We want the share of Mo replaced by W that brings the maximum zone-centre vibration frequency of MoTe2 (single layer) to 283.70 cm⁻¹, allowing 1.00 cm⁻¹ either way. Calculations with PBEsol in the unnamed code settle this. Calculations are only available at the following settings: 0, 25, 50, 75 and 100 %.

The starting point is 75 %, with a result of 281.40 cm⁻¹. That is too low, and one run does not tell us which way to go, so we try a second run at 50 %. It gives 287.64 cm⁻¹. This one does not resolve. The target, 283.70 cm⁻¹, falls between the results for the neighbouring settings 50 % and 75 %, and both are outside the tolerance. 75 % is the closer of the two, giving 281.40 cm⁻¹. A straight-line estimate places the target at about 66 %.